## Finding the strain along [11-20] under uniaxial stress that gives Sr4Se3S (R-3m) a chosen transverse strain

We want the transverse strain of Sr4Se3S (R-3m) to come to 0.10 %, within 0.03 %, and ask which strain along [11-20] under uniaxial stress achieves this. The answer comes from PET-OMat-S calculations in UPET. We can carry out runs at -1, -0.5, +0.5 and +1 % and at no other settings.

At -1 %, the starting point, the result is 0.25 %. So far the value is too high. Physics gives a clear hint here: a crystal that is stretched in one direction usually shrinks across it. Following that hint, we move to +0.5 % and obtain -0.13 %. The last two points, joined by a straight line, reach the target at about -0.41 %. At -0.5 %, the nearest setting, the result is 0.12 %. The search is finished, since this value is close enough to 0.10 %. It took three runs.